10 crystals of three elements are candidates. Target net spin moment per atom outside the frozen 4f shells: 1.383 μB, within 0.100 μB. Each is calculated in turn with PBE+U in VASP.

The volume per atom of each candidate is known from earlier calculations.

| candidate | volume per atom (Å³) |
|---|---|
| NdEuB12 (Fm-3m) | 10.2 |
| EuTb2Ni2 (C2/m) | 24.3 |
| SmMnO3 (Pnma) | 12.2 |
| Sm7Gd2Co6 (R-3) | 23.3 |
| GdHoOs (Pnma) | 24.4 |
| DyFeO3 (Pnma) | 11.5 |
| GdDyPt (Pnma) | 25.7 |
| Dy2Cr2O7 (I4_1/a) | 11.5 |
| Er2CoO4 (Cmce) | 12.3 |
| Ho2MnO4 (Cmce) | 13.7 |

For crystals of three elements, earlier results link a larger volume per atom mostly to a larger net spin moment per atom outside the frozen 4f shells, which guides the next choice. The first candidate, DyFeO3, gives 0.000 μB. The value lies below the target, and a candidate with a larger volume per atom is taken: Sm7Gd2Co6 (23.3 Å³), which gives 0.950 μB. The result is too low, so GdDyPt follows, its volume per atom larger at 25.7 Å³. Result 2.489 μB. The last two results, joined by a straight line, reach the target at a volume per atom of approximately 24.0 Å³. The next candidate is therefore EuTb2Ni2 (24.3 Å³), giving 1.452 μB. This crystal lies within tolerance of the target, and the search is complete.